The runs below seek the biaxial strain in the (001) plane at which AlGa3P4 (Amm2) has a mean nearest-neighbour distance of 2.369 Å, within 0.002 Å. All of them were carried out with PBE in the unnamed code. The settings available for runs are -2, -1, 0, +1 and +2 %, and each run uses exactly one of them.

At 0 %, the starting point, the calculation yields 2.383 Å. The value so far was too high, and since stretching a crystal usually moves its atoms apart, the search moved to -1 %, which gave 2.374 Å. From a straight line through the previous two points, the target should lie at about -1.6 %. The run at -2 %, the closest setting available, returns 2.366 Å. Between the neighbouring settings -2 % and -1 % the result passes the target of 2.369 Å, but neither of them lands within the tolerance, and no setting satisfies the search. The nearest result belongs to -2 %, with 2.366 Å. Interpolating linearly between the two gives an estimate of about -1.6 %.